The search covers 15 crystals that contain lithium. The goal is a density of 4.29 g/cm³, within 0.20 g/cm³. One by one, candidates get an r2SCAN calculation in VASP.

For each candidate, the table shows its known mean atomic mass.

| candidate | structure | mean atomic mass (u) |
|---|---|---|
| LiAg2Sn | Pm-3m | 85 |
| LiZn2Pt | Heusler | 83 |
| LiPSe2 | Cc | 49 |
| Li4PbP2 | R-3m | 42 |
| Li2InPTe | P4/mmm | 57 |
| LiAg2Sn | P4/mmm | 85 |
| LiZr2AlO6 | Pmm2 | 31 |
| LiCu3 | I4/mmm | 49 |
| Li2MoGeSe6 | R-3 | 66 |
| Li4SiGeS6 | P1 | 27 |
| Li3SbS4 | I-43m | 34 |
| CaLi5 | P6/mmm | 12 |
| LiGa2Pd | Heusler | 63 |
| KLiTaNbO6 | R3 | 42 |
| Li2La2Si3O10 | I4/mmm | 32 |

The choice follows a trend seen in earlier results for crystals that contain lithium. In these crystals, the density mostly rises with the mean atomic mass. A higher mean atomic mass usually means a higher density.

For CaLi5, the first candidate, the density is 0.82 g/cm³.

That falls short. Next is Li4PbP2, whose mean atomic mass is higher at 42 u. The calculation yields 3.69 g/cm³.

Too low. LiPSe2 has a higher mean atomic mass, namely 49 u, so it comes next. It gives 3.72 g/cm³.

To bring the value up, we need a higher mean atomic mass. LiGa2Pd has 63 u and gives 7.36 g/cm³.

Too high. Li2InPTe has a lower mean atomic mass, namely 57 u, so it comes next. It gives 4.38 g/cm³.

This crystal is the one that was sought, and the search stops.